Search over biaxial strain in the (100) plane for a target density of Ge2Bi2Te5 (Cm)

The question addressed is at which biaxial strain in the (100) plane the density of Ge2Bi2Te5 (Cm) reaches 6.36 g/cm³, within 0.02 g/cm³. This is answered by PET-OMat-S calculations in UPET 0.3.1. Only the settings -2, -1, 0, +1 and +2 % are available for the runs.

A first run was made at 0 %, giving 6.48 g/cm³. It is known that stretching a crystal usually lowers its density. As the current value is too high, +2 % is chosen for the next run, and a value of 6.30 g/cm³ is obtained.

According to a straight line through the last two points, the target lies at about +1.3 %. A run at the nearest setting, +1 %, yielded 6.39 g/cm³. With +1 %, the closest result of 6.39 g/cm³ is obtained, but it is not within the tolerance. The target of 6.36 g/cm³ is enclosed by the results for the neighbouring settings +1 % and +2 %. If a straight line is drawn between these two results, the target is reached at about +1.3 %.